Our aim is a mean nearest-neighbour distance of 2.8821 Å for AuSn4 (Ccce), within 0.0005 Å. The setting to vary is the shear strain between [010] and [001], and each run is an r2SCAN calculation in VASP. Runs can be done at 0, +1.5, +3 and +4.5 %, but not at any setting in between or beyond.

At 0 %, the first result is 2.8921 Å. The value from the first run, taken at one end of the settings, is too high. Settings on one side are all that is left to try. Next comes +1.5 %, giving 2.8920 Å.

The last step went the right way but not far enough, so the next run is at +3 %, further on. It gives 2.8871 Å. A straight line through the last two runs reaches the target at about +4.5 %. The nearest available setting is +4.5 %, which gives 2.8822 Å. That is close enough to the target of 2.8821 Å, so the search ends after four runs.